The question is at which biaxial strain in the (001) plane the density of ZrTiSi4 (F222) reaches 4.573 g/cm³, within 0.009 g/cm³. I answered it with LDA calculations in SIESTA. Only 0, +0.8, +1.6 and +2.4 % are available as settings for the runs.

The first run is at +0.8 % and gives 4.638 g/cm³.
So far the value is too high. The next setting follows from the fact that stretching a crystal usually lowers its density, which points to +1.6 %. Its result is 4.577 g/cm³.
With 4.577 g/cm³ at +1.6 %, the target of 4.573 g/cm³ is met. The search took two runs.